Tuning the minimum direct gap of ScAl2In3N6 (P31m) through the strain along [11-20] under uniaxial stress

The task is to find the strain along [11-20] under uniaxial stress at which ScAl2In3N6 (P31m) has a minimum direct gap of 1.23 eV. A deviation of 0.01 eV is allowed. Each run uses PBE in Quantum ESPRESSO 7.5. Settings in between cannot be run. The allowed settings are -2.4, -1.6, -0.8 and 0 %.

A first run at −2.4 % gives 1.12 eV. The first run sits at one end of the available settings. Its value is too low. Settings on one side remain to be tried. Next comes −0.8 %, with a result of 1.19 eV. Draw a straight line through the last two results. It meets the target near +0.11 %. The closest setting we can use is 0 %, which gives 1.23 eV. The result agrees with 1.23 eV within the tolerance. The search ends after three runs.